# Tuning the mean nearest-neighbour distance of BaMg2Bi2 (P-3m1) by strain along [0001] under uniaxial stress

Calculations with LDA, run in VASP 6.6.1, were set up to find the strain along [0001] under uniaxial stress at which the mean nearest-neighbour distance of BaMg2Bi2 (P-3m1) reached 3.0297 Å, give or take 0.0007 Å. Only a fixed set of settings was available for the simulations: -1.2, 0, +1.2 and +2.4 %.

Starting at 0 %, the calculation returned 3.0418 Å.

The value so far was too high. Since stretching a crystal usually moves its atoms apart, the next run used −1.2 %, which gave 3.0293 Å.

This matched 3.0297 Å closely enough, and the search was complete.